Which of 13 crystals that contain aluminium has a maximum zone-centre phonon frequency without LO shift of 521.5 cm⁻¹, within 20.0 cm⁻¹? We calculated the maximum zone-centre phonon frequency without LO shift with r2SCAN+D4 in the unnamed code, one candidate at a time. Values of the volume per atom from earlier calculations are collected for all candidates in the following table.

\begin{tabular}{lrr}
\hline
candidate & structure & volume per atom (Å³) \\
\hline
Al3BAs4 & P-43m & 20.2 \\
LiAlS2 & P6\_3/mmc & 19.3 \\
AlGa3As2P2 & Cm & 21.3 \\
AlCuS2 & P6\_3/mmc & 18.3 \\
Al4CN2O & I-42m & 10.7 \\
AlIn3BiAs3 & Amm2 & 29.0 \\
Al4GaAsP4 & R3m & 20.7 \\
InAlN2 & P3m1 & 12.8 \\
AlGaO3 & R-3 & 9.0 \\
MgAl2O4 & Imma & 9.2 \\
AlSe & Pnnm & 26.2 \\
GaAlSb2 & Pmn2\_1 & 28.8 \\
AlGaCu2S4 & I-4 & 18.2 \\
\hline
\end{tabular}

Earlier results for crystals that contain aluminium show that those with a larger volume per atom mostly have a lower maximum zone-centre phonon frequency without LO shift. This trend was used to guide the choice among the candidates.

For InAlN2, the first candidate, the calculation yields 730.6 cm⁻¹. To lower the result, we selected a crystal with a larger volume per atom: Al4GaAsP4, at 20.7 Å³. Its calculation yields 481.9 cm⁻¹. A straight line through the two most recent results meets the target at a volume per atom near 19.4 Å³. The nearest remaining candidate, LiAlS2 with 19.3 Å³, gives 681.8 cm⁻¹. Linear estimation from the two most recent results points to a volume per atom of about 20.4 Å³. Among the remaining crystals, Al3BAs4, with 20.2 Å³, is closest and gave 526.7 cm⁻¹. This agrees with the target of 521.5 cm⁻¹ within the tolerance, so this crystal is the one sought, identified after four runs.